**Locating the biaxial strain in the (001) plane at which Ni6Pd2SiGe7 (Pm) reaches a target volume per atom**

Calculations with r2SCAN in VASP determine at which biaxial strain in the (001) plane the volume per atom of Ni6Pd2SiGe7 (Pm) comes to 13.710 Å³ within 0.010 Å³. The available settings are limited to -1, -0.5, 0, +0.5 and +1 %.

The search begins at 0 %, which gives 13.835 Å³. The current value is too high. Since stretching a crystal usually gives it more volume, the next run uses −0.5 % and gives 13.770 Å³. From a straight line through the two most recent runs, the target lies at roughly −0.96 %. At −1 %, the closest available setting, we find 13.709 Å³. The result meets the target of 13.710 Å³ within the tolerance, so the search stops after three runs.

We summarize all of these runs in the table below, listed in the order in which they ran.

```
strain (%)  volume per atom (Å³)
0                         13.835
−0.5                      13.770
−1                        13.709
```